I tried to identify which of 13 films that contain mercury has an electron affinity matching 4.13 eV within 0.03 eV. For this I ran PBEsol calculations in GPAW, one candidate at a time. Before these calculations, I had relaxed the crystal structures with r2SCAN.

For each candidate, the band gap is known from earlier calculations, as shown in the following table.

```
candidate        crystal structure    film  band gap (eV)
Hg2SeS(11-20)                 P3m1   4.2 Å            1.5
Hg3TeS2(11-20)                P3m1   8.8 Å            0.8
ZnHgS2(10-10)               P6_3mc   6.8 Å            1.0
HgP4(010)                   P2_1/c  10.4 Å            0.5
HgCdTe2(11-20)                 R3m   9.4 Å            1.0
ZnHgSeS(11-20)                 R3m   6.0 Å            1.4
HgPbS2(11-20)                  R3m   6.1 Å            1.3
Hg2TeS(11-20)                  R3m   4.4 Å            1.4
ZnHgTeSe(11-20)               P3m1  10.8 Å            0.8
HgGeS(11-20)                  P3m1   7.1 Å            1.1
ZnHg2Te3(010)                 Imm2  20.6 Å            0.4
MgCdHgTe3(010)                Imm2   9.2 Å            1.3
HgSe(10-10)                 P3_121   6.2 Å            1.1
```

Among films that contain mercury, a larger band gap mostly goes with a smaller electron affinity, according to earlier results. This helped me decide which candidate to try.

The search started with HgPbS2(11-20), whose electron affinity turned out to be 4.05 eV.

This was too low, so I chose a crystal with a smaller band gap next: HgGeS(11-20), whose band gap is 1.1 eV. It gave 4.15 eV.

That meets the target of 4.13 eV within the tolerance, so this is the crystal I wanted, found after two runs.